A target density among crystals that contain scandium

Sought: a crystal among 11 crystals that contain scandium with a density of 10.198 g/cm³, to within 0.100 g/cm³. Calculations use PBEsol in GPAW, one candidate after another. The mean atomic mass of each candidate is already known:

| candidate | structure | mean atomic mass (u) |
|---|---|---|
| ScAlSi | P-6m2 | 33.3 |
| ScAlN2 | P4/mmm | 25.0 |
| SrSc2ZrO6 | P4/mmm | 36.5 |
| LuSc2F9 | Cmmm | 36.3 |
| LuScGaAu | F-43m | 121.7 |
| ScTaCd2O6 | P4/mmm | 54.7 |
| Sc2GeTe2SeS | Imm2 | 75.5 |
| ScGeSe2I | I-4m2 | 80.5 |
| Sc2GaInSe6 | R3 | 74.8 |
| Sc2TiB6 | R-3m | 22.5 |
| ScTaSiGeO8 | I-4m2 | 37.9 |

For crystals that contain scandium, earlier results show that the density is mostly higher when the mean atomic mass is higher, so the next candidate is chosen with that in mind. Calculated first, ScAlN2 gives a density of 4.176 g/cm³. The result is too low. Next is LuScGaAu, whose mean atomic mass is higher at 121.7 u, and it gives 10.135 g/cm³. Its result matches the target of 10.198 g/cm³ within the tolerance, and the search stops after two runs.